Locating the strain along [110] under uniaxial stress that yields a desired transverse strain for LaAlO3 (cubic perovskite)

At which strain along [110] under uniaxial stress does the transverse strain of LaAlO3 (cubic perovskite) reach −0.362 %, within 0.070 %? We answer this with PBE calculations in Quantum ESPRESSO 7.5. Calculations are available only at -3, -1.5, +1.5 and +3 %.

A first calculation at −1.5 % returns 0.338 %.

+1.5 % is chosen next because the value is too high and a crystal that is stretched in one direction usually shrinks across it. This run gives −0.316 %. This lies within the tolerance, and the search ends after two runs.